### ZnSn4S5 (I4/mmm): finding the pressure that gives the wanted density

We look for the pressure at which the density of ZnSn4S5 (I4/mmm) reaches 5.19 g/cm³, within 0.02 g/cm³, and answer this with r2SCAN+rVV10 calculations in VASP. At present the workflow accepts just the settings 0, 1.5, 3 and 4.5 GPa.

At 4.5 GPa, the first calculation yields 5.34 g/cm³.

The result so far is too high. Since pressure raises the density, the search moves to 1.5 GPa, which gives 5.05 g/cm³.

A linear estimate from the last two runs puts the target near 2.9 GPa. We run the nearest available setting, 3 GPa, and get 5.20 g/cm³.

This falls within the tolerance, which completes the search in three runs.

The next table summarizes all runs described above, in the order in which we carried them out.

| pressure (GPa) | density (g/cm³) |
|---|---|
| 4.5 | 5.34 |
| 1.5 | 5.05 |
| 3 | 5.20 |